**Lattice parameter c of Li2BiSbS4 (Pmma) as a function of pressure**

This search looks for the pressure at which the lattice parameter c of Li2BiSbS4 (Pmma) comes to 11.06 Å, to within 0.01 Å. PBEsol calculations, run in SIESTA 5.4.2. We can compute at 0, 0.5, 1 and 1.5 GPa, and at no setting in between.

The starting run, at 0 GPa, yields 11.15 Å. As pressure usually shortens the lattice parameters, a value that is too high calls for a step toward 0.5 GPa. That run gives 11.12 Å.

A straight line through the last two runs reaches the target near 1.50 GPa. Nearest available setting 1.5 GPa gives 11.06 Å. That meets the target of 11.06 Å within tolerance. Search closed after three runs.

Runs so far, in the order they were carried out:

| pressure (GPa) | c (Å) |
|---|---|
| 0 | 11.15 |
| 0.5 | 11.12 |
| 1.5 | 11.06 |